### Finding a crystal with a wanted mean nearest-neighbour distance among crystals of space group R-3m

The task is to find which of 10 crystals of space group R-3m comes to a mean nearest-neighbour distance of 2.5104 Å, allowing 0.0200 Å. The candidates are calculated with PET-OMAD-S in UPET 0.3.1, one at a time.

Each candidate's mean atomic mass is known in advance and appears in the table below.

```
candidate	mean atomic mass (u)
Pb6As3P	149.89
GeBiTe2	134.20
Ca2NCl	32.40
CsBiSe2	124.96
Mg2NCl	24.52
MgHfSb2	111.58
WMo	139.90
GaAuTe2	130.47
MgHfBi2	155.19
SrCd4S5	69.76
```

For crystals of space group R-3m, previous calculations suggest that a higher mean atomic mass usually goes together with a larger mean nearest-neighbour distance. The search made use of this trend.

MgHfBi2 is calculated first, with a result of 2.9800 Å. This is too high, so the next candidate has a lower mean atomic mass: SrCd4S5, with 69.76 u. It gives 2.7364 Å. Since the result is above the target, a crystal with a lower mean atomic mass is chosen next. This is Mg2NCl, whose mean atomic mass is 24.52 u, and it gives 2.2940 Å. The last two results give a straight line. The target lies at a mean atomic mass of about 46.65 u. Of the candidates left, Ca2NCl is closest (32.40 u). It gives 2.5413 Å. Since no untried candidate has a mean atomic mass between 24.52 u and 32.40 u, which is where the results and the search rule place the wanted crystal, the search ends without a result. Ca2NCl came closest, with 2.5413 Å.